This search covers 13 crystals of space group Imm2 and looks for a mean nearest-neighbour distance of 1.88 Å within 0.03 Å, using MACE-MPA-0+D3(BJ) as implemented in MACE 0.3.16 for one candidate after another. Below is the mean atomic mass of each candidate, known before the search starts.

| candidate | mean atomic mass (u) |
|---|---|
| Al2InAs3 | 65.59 |
| Li2Bi2SO3 | 63.99 |
| Cd2HgS3 | 86.93 |
| TaNbP2 | 83.95 |
| ZrAl2PbO6 | 44.84 |
| Al2InSb3 | 89.01 |
| LuTaO4 | 69.99 |
| Ga2InN3 | 49.38 |
| Al2InSbAs2 | 73.40 |
| Al2InP3 | 43.62 |
| Cd4Hg4Te3Se4S | 123.92 |
| SiGeSn2O8 | 38.84 |
| Al2GaN3 | 27.62 |

To pick candidates we lean on earlier results for crystals of space group Imm2: those with a higher mean atomic mass mostly have a larger mean nearest-neighbour distance. The first candidate is Al2InP3. Its mean nearest-neighbour distance comes out as 2.39 Å. To bring the value down we choose a lower mean atomic mass: Al2GaN3 has 27.62 u and gives 1.90 Å. That is close enough to 1.88 Å, and this crystal is the one we were after.